The aim was to find, among 12 titanium-doped crystals that contain nitrogen, a crystal whose substitution energy is −2.07 eV to within 0.06 eV. Each candidate was calculated separately using PBEsol in VASP.

The distance to the site's neighbours of each candidate is known from earlier calculations and is listed below.

```
candidate,crystal structure,defect,mean distance to neighbours (Å)
AlGaIn2N4,I-4,"Ti-doped, cell of 32 atoms",1.968
NbN,WC type,"Ti-doped, cell of 36 atoms",2.202
Zr2TaNbN4,Pmm2,"Ti-doped, cell of 32 atoms",2.186
Zr3HfN4,Pm-3m,"Ti-doped, cell of 32 atoms",2.259
ZrHfN2,P-3m1,"Ti-doped, cell of 32 atoms",2.222
VMo3N4,P-3m1,"Ti-doped, cell of 32 atoms",2.118
Hf4CN3,Pm-3m,"Ti-doped, cell of 32 atoms",2.245
ZrTaN2,P-6m2,"Ti-doped, cell of 36 atoms",2.226
YSc2N3,P-3m1,"Ti-doped, cell of 36 atoms",2.179
ZrN,NiAs type,"Ti-doped, cell of 36 atoms",2.225
TaMo3N4,P-6m2,"Ti-doped, cell of 32 atoms",2.156
HfTa2NbN4,P-6m2,"Ti-doped, cell of 32 atoms",2.199
```

The choice of the next candidate is guided by earlier results for titanium-doped crystals that contain nitrogen, in which a larger distance to the site's neighbours mostly coincided with a higher substitution energy.

The calculation for Ti-doped ZrN, the first candidate, gives 0.56 eV. The value is too high. Moving to a smaller distance to the site's neighbours, the next candidate was Ti-doped AlGaIn2N4, with 1.968 Å, and it gave −2.11 eV. This is the crystal in question, and the search ends after two runs.